Among 8 crystals with the rutile structure, one with a density of 7.20 g/cm³ is sought. The tolerance is 0.20 g/cm³. Candidates are calculated one after the other with revTPSS in VASP. For all candidates, the mean atomic mass is known in advance. The values follow.

| candidate | mean atomic mass (u) |
|---|---|
| NbO2 | 41.63 |
| IrO2 | 74.74 |
| TiO2 | 26.62 |
| RuO2 | 44.36 |
| RuSe2 | 86.34 |
| ZrO2 | 41.07 |
| WO2 | 71.95 |
| HfO2 | 70.16 |

Among crystals with the rutile structure, a higher mean atomic mass mostly goes with a higher density. Earlier results show this. The choice of candidate follows from it.

1. The opening candidate is WO2, with a result of 10.63 g/cm³.
2. This lies above the target. The search moves to a lower mean atomic mass. The candidate is RuO2 (44.36 u), and it gives 7.01 g/cm³.

This crystal is the one sought. The search ends.